We ask at which pressure the lattice parameter b of NbTe2 (C2/m) reaches 3.5169 Å, within 0.0040 Å, and answer this with PBE+D3(BJ) calculations in the unnamed plane-wave code. It should be kept in mind that the calculations were restricted to 0, 1.5, 3 and 6 GPa.

The first run, at 0 GPa, gives 3.6054 Å. The current value is too high, and the physics offers a clear guide here: pressure usually shortens the lattice parameters. Following this, the search turns to 1.5 GPa, where the value is 3.5820 Å.

Fitting a straight line to the last two results gives an estimate of about 5.7 GPa. The nearest available choice is 6 GPa, where the calculation returns 3.5180 Å. This meets the target of 3.5169 Å within the tolerance, which concludes the search after three runs.